The aim is to identify, among 9 crystals of space group Pmmm that contain nickel, one with a degree of spin polarisation near the Fermi level of 44.86 % (within 2.00 %), calculating candidates one after another with r2SCAN in VASP 6.6.1. All crystal structures were relaxed beforehand with PBE.

Below, the candidates are listed together with their mean atomic mass, which is known beforehand.

| candidate | mean atomic mass (u) |
|---|---|
| MgMn2Al4Ni | 37.60 |
| Mn2Al4NiHg | 59.64 |
| Ni5Pt | 81.42 |
| MnCoNiPd | 69.75 |
| MnNiPdPt | 103.78 |
| Co2NiIr | 92.19 |
| MnCoNi2 | 57.81 |
| Mn2Fe2Ni3Pd | 63.01 |
| Mn2Al4NiAg | 48.05 |

Since, for crystals of space group Pmmm that contain nickel, a higher mean atomic mass has mostly been found together with a higher degree of spin polarisation near the Fermi level, this trend served as a guide for the choice.

Calculation starts with Mn2Al4NiAg, which gives 4.41 %.

Below target. Next is Ni5Pt, chosen for its higher mean atomic mass (81.42 u), with the result 73.12 %.

Next, MnCoNiPd is chosen, since its mean atomic mass of 69.75 u lies nearest to 67.70 u, where a straight line through the last two results meets the target. It gives 49.25 %.

The linear estimate based on the last two results is a mean atomic mass of about 67.60 u. Of the candidates not yet calculated, Mn2Fe2Ni3Pd (63.01 u) lies nearest and yields 45.20 %.

Because this result lies within the tolerance, this crystal is the one sought, identified after four runs.